### Identifying one of the crystals of space group Imm2 with a specified mean nearest-neighbour distance

Among 10 crystals of space group Imm2, a crystal with a mean nearest-neighbour distance of 1.976 Å is sought, within a tolerance of 0.020 Å. Each candidate is calculated in turn, with PET-OMat-S in UPET. The mean atomic mass of each candidate, known beforehand, is given in the table below.

\begin{tabular}{lr}
\hline
candidate & mean atomic mass (u) \\
\hline
TaNb2P3 & 76.6 \\
ZnCd2Te2Se & 104.1 \\
Si7Ge3Sn4 & 63.5 \\
TaVN2 & 65.0 \\
V2CrRh5 & 83.6 \\
NbVN2 & 43.0 \\
SrGa2In2 & 91.3 \\
Si3Ge2Sn & 58.0 \\
Zr3HfTiN5 & 57.0 \\
TaNbCr2O8 & 42.2 \\
\hline
\end{tabular}

In earlier work on crystals of space group Imm2, crystals with a higher mean atomic mass have mostly shown a larger mean nearest-neighbour distance. The next candidate is chosen with this in mind.

For Si7Ge3Sn4, the first candidate, the calculation gave 2.495 Å. As the value is too high, the search moved to a lower mean atomic mass, choosing TaNbCr2O8 (42.2 u). The calculation gave 1.972 Å. This identifies the crystal in question, and no further candidates were examined.